At which biaxial strain in the (001) plane does the band gap of HfTiO4 (I-4m2) reach 2.40 eV, within 0.01 eV? This is determined here through PBE+U calculations in Quantum ESPRESSO. Results can be obtained at -1, 0, +1 and +2 %. Intermediate or additional settings are not available.

At +1 %, the initial calculation yields 2.45 eV. Being too high, the result calls for a second run to establish the direction. At +2 %, the value is 2.39 eV. This lies within the tolerance, and the search ends here. Interpolation between the calculated points gives about +1.83 % for a value of exactly 2.40 eV.